So for MgGeO2 (P4mm), we're looking for the pressure where the minimum direct gap comes out at 2.025 eV, within 0.020 eV. The runs are rev-vdW-DF2, done in VASP. The choices are 0, 1.5, 3 and 6 GPa. Those are the only settings we can run.

Start with 0 GPa. It comes out at 2.131 eV. The first run used the extreme setting. Its value came out too high. That leaves one direction. We try 1.5 GPa and get 2.030 eV. This one is within the tolerance. So we are finished. It took two runs.